**Setting the biaxial strain in the (111) plane for a given band gap of PbSe (rock salt)**

Sought is the biaxial strain in the (111) plane at which PbSe (rock salt) has a band gap of 0.44 eV (within 0.01 eV). Calculations with PBE in ABINIT are used for this. Runs can be performed at the following settings only: -1.5, -1, -0.5 and 0 %.

The search is started at −1.5 %, where 0.21 eV results. Too low a value was returned by the first run, made at an extreme setting. This left settings on a single side, of which −0.5 % was taken next. It gave 0.37 eV. The linear estimate from the last two runs is about −0.06 %. At 0 %, the closest setting available, 0.44 eV is obtained. Since the tolerance is satisfied, the search stops at this point, after three runs.